### Finding the biaxial strain in the (001) plane that gives CrSi (P2_13) a chosen density of states near the Fermi level

For CrSi (P2_13), the density of states near the Fermi level depends on the biaxial strain in the (001) plane. We look for the setting that gives 0.99 states/eV per atom, within 0.01 states/eV per atom, using r2SCAN in VASP. Runs can only be made at 0, +1, +2 and +3 %.

At +2 %, the starting point, the value comes out as 1.02 states/eV per atom. That is too high. One run does not show which way to go, so a second run follows at +3 %. It gives 1.06 states/eV per atom.

Following the straight line through the last two runs leads to about +1.2 %. So the next run is at +1 %, which yields 0.99 states/eV per atom. We are now within the tolerance, and the search is complete.